The aim is to find the biaxial strain in the (010) plane at which NiCu4AgSn2 (Pm) has a density of 9.38 g/cm³, within 0.02 g/cm³. The runs use PBEsol in GPAW. Runs can be made at -1, 0, +1 and +2 % only.

At 0 %, the first result is 9.52 g/cm³.

The last result was too high. In general, stretching a crystal usually lowers its density. This led to +1 % as the next setting, with a result of 9.42 g/cm³.

The last step went the right way but not far enough. The next run is at +2 %, further on. It gives 9.32 g/cm³.

The results for +1 % and +2 % lie on either side of the target of 9.38 g/cm³. These two settings are neighbours, so no setting between them is available. Neither result is within the tolerance. The nearer one is +1 %, at 9.42 g/cm³. A straight line between them gives about +1.4 %.